Using LDA in VASP 6.6.1, we look for the biaxial strain in the (11-20) plane that gives MnBi (NiAs type) a maximum atomic spin moment of 2.917 μB, within 0.009 μB. Calculations are available only at the following settings: -2.25, -1.5, -0.75 and 0 %.

The search starts at 0 %, where the calculation gives 2.972 μB. A value that is too high at the very edge of the range leaves only one side to search. Of the settings on that side, −1.5 % comes next. It gives 2.850 μB.

By a linear estimate from the two latest runs the target lies at about −0.68 %, so the next run is made at −0.75 %, the nearest setting available. It gives 2.913 μB. With this result inside the tolerance, the search is complete. It took three runs.